Determination of the thickness of a film with (0001) faces that sets the mean nearest-neighbour distance of TiZnO3 (R-3)

This search looks for the thickness of a film with (0001) faces that gives TiZnO3 (R-3) a mean nearest-neighbour distance of 1.8908 Å, allowing 0.0009 Å. All runs are done in GPAW with PBEsol. Runs are possible only at the following settings: 4.6, 9.2, 13.8 and 18.4 Å.

Starting point: 4.6 Å, with a result of 1.8799 Å. The first run used the outermost setting and gave a value that is too low. Only settings on one side remain, so the next run uses 13.8 Å. It gives 1.8952 Å. With the target bracketed by 4.6 Å and 13.8 Å, the setting 9.2 Å is tried next and gives 1.8902 Å. This is within the tolerance of the target, and the search stops after three runs.